Matching a set formation energy within crystals of space group I-4m2

The search covers 9 crystals of space group I-4m2 and seeks a formation energy of -3.0777 eV/atom, within 0.1000 eV/atom, using LDA in VASP for one candidate after another. Earlier calculations provide the mean nearest-neighbour distance of every candidate. The table shows these values.

```json
[
  {"candidate": "Cd4SnSeS4", "mean nearest-neighbour distance (Å)": 2.543},
  {"candidate": "GaGeSbSe4", "mean nearest-neighbour distance (Å)": 2.667},
  {"candidate": "GaGeSbTe4", "mean nearest-neighbour distance (Å)": 2.872},
  {"candidate": "YNbSiGeO8", "mean nearest-neighbour distance (Å)": 1.757},
  {"candidate": "Si2Ge3Sn", "mean nearest-neighbour distance (Å)": 2.444},
  {"candidate": "GaGeSbS4", "mean nearest-neighbour distance (Å)": 2.526},
  {"candidate": "GaIn2Sb3", "mean nearest-neighbour distance (Å)": 2.720},
  {"candidate": "Ga2GeTe2Se2", "mean nearest-neighbour distance (Å)": 2.606},
  {"candidate": "HfGe2SnO8", "mean nearest-neighbour distance (Å)": 1.817}
]
```

In earlier results for crystals of space group I-4m2, the formation energy is mostly higher when the mean nearest-neighbour distance is larger. The candidates are chosen with this in mind.

1. The first candidate is GaGeSbS4. Its formation energy is -0.3429 eV/atom.
2. The value is too high, so YNbSiGeO8, with a smaller mean nearest-neighbour distance of 1.757 Å, comes next and gives -3.0296 eV/atom.

This matches the target of -3.0777 eV/atom, and the search ends after two runs.